Search among crystals with the half-Heusler structure for a chosen transverse speed of sound

Question: which of 8 crystals with the half-Heusler structure has a transverse speed of sound of 2.066 km/s, within 0.030 km/s? Method: PET-MAD-S 1.6+D3(BJ) in UPET 0.3.1, one candidate per run. Each candidate is listed below with its mean atomic mass, which is already known.

| candidate | mean atomic mass (u) |
|---|---|
| TaRuBi | 163.67 |
| HfPtSi | 133.89 |
| HfPtGe | 148.73 |
| HfNF | 70.50 |
| TaRuP | 104.33 |
| LiHgP | 79.50 |
| TaRuAs | 118.98 |
| ZrPtGe | 119.64 |

Earlier data on crystals with the half-Heusler structure link the mean atomic mass to the transverse speed of sound. A higher mean atomic mass there mostly means a lower transverse speed of sound. This directs the search. First candidate: TaRuP, with a transverse speed of sound of 2.761 km/s. The result is above the target. The next candidate should have a higher mean atomic mass. HfPtGe, at 148.73 u, gives 2.063 km/s. This crystal is the one sought. The search ends.